The task is to find, among 12 crystals that contain barium, a crystal whose band gap is 5.3 eV, with a tolerance of 0.1 eV. Each candidate is calculated in turn using mTASK in VASP. The crystal structures had been relaxed beforehand with another method, r2SCAN.

The candidates, with their known mean atomic mass, are listed in the following table.

```
candidate           mean atomic mass (u)
Ba3In2O6 (I4/mmm)                  67.06
Ba2LaNbO6 (C2/m)                   60.25
Ba2TaAlO6 (Fm-3m)                  57.86
Ba2TaBiO6 (R-3)                    76.06
Ba5SeS4 (C2/m)                     89.39
Ba2ZrSnO6 (Fm-3m)                  58.06
BaMoO4 (I4_1/a)                    49.55
Ba2TiSnO6 (P4mm)                   53.72
Ba2ZrTiO6 (P4mm)                   50.97
Ba2HfTiO6 (P4mm)                   59.70
Ba2CdSe2F2 (P-4m2)                 83.29
Ba2AuAs (Heusler)                 136.64
```

Since earlier results for crystals that contain barium show the band gap mostly to be smaller when the mean atomic mass is higher, the candidates are chosen with this in mind. For the first candidate, Ba5SeS4, the band gap comes out at 4.2 eV. As the result lies below the target, the next choice is Ba3In2O6, with a lower mean atomic mass of 67.06 u. It gives 2.1 eV. With Ba3In2O6 the value moved in the wrong direction, which shows that mean atomic mass does not decide everything. The search continues. Since the value falls short of the target, the next candidate should have a lower mean atomic mass. This is BaMoO4, at 49.55 u, which yields 5.3 eV. This crystal is therefore the one we were looking for, and no further candidates need checking.